## Matching a wanted surface energy among films that contain titanium

Which of 10 films that contain titanium has a surface energy of 0.94 J/m², to within 0.08 J/m²? We calculate the surface energy with PBEsol in Quantum ESPRESSO 7.5, one candidate at a time. Below is the mean nearest-neighbour distance of each candidate, taken from earlier calculations.

| candidate | crystal structure | film | mean nearest-neighbour distance (Å) |
|---|---|---|---|
| LiTiO2(001) | I4_1/amd | 4.2 Å | 2.00 |
| TiTa(010) | Cmmm | 9.2 Å | 2.70 |
| TiVSi4(010) | Amm2 | 5.2 Å | 2.46 |
| TiW2(001) | Fmmm | 20.0 Å | 2.68 |
| ZrHf2Ti2N5(110) | I4/mmm | 4.4 Å | 2.13 |
| TiGe2(100) | Fddd | 3.7 Å | 2.52 |
| ZrTiO4(010) | P2/c | 5.1 Å | 1.88 |
| ZrTi2CN2(110) | I4mm | 4.4 Å | 2.08 |
| TiNbAlC(10-10) | P-3m1 | 5.3 Å | 2.25 |
| TiO2(100) | C2/m | 17.5 Å | 1.85 |

To choose the next candidate, we use a trend seen in earlier results for films that contain titanium: where the mean nearest-neighbour distance is larger, the surface energy is mostly higher as well. We begin with TiVSi4(010), for which the calculation gives 2.16 J/m². This is too high, so we turn to a crystal with a smaller mean nearest-neighbour distance: ZrTi2CN2(110), whose mean nearest-neighbour distance is 2.08 Å. It gives 1.70 J/m². The value lies above the target. Moving to a smaller mean nearest-neighbour distance, we calculate TiO2(100), whose mean nearest-neighbour distance is 1.85 Å, and get 0.83 J/m². By a straight-line estimate, we want a mean nearest-neighbour distance of about 1.88 Å. The remaining candidate closest to this is ZrTiO4(010), at 1.88 Å, and it gives 0.59 J/m². For ZrTiO4(010), the result went the wrong way despite the rule of thumb. Clearly the mean nearest-neighbour distance does not decide everything, and the search goes on. Since we are below the target, we choose a crystal with a larger mean nearest-neighbour distance. LiTiO2(001), at 2.00 Å, gives 0.94 J/m². That is close enough to the target of 0.94 J/m², so this crystal is our answer.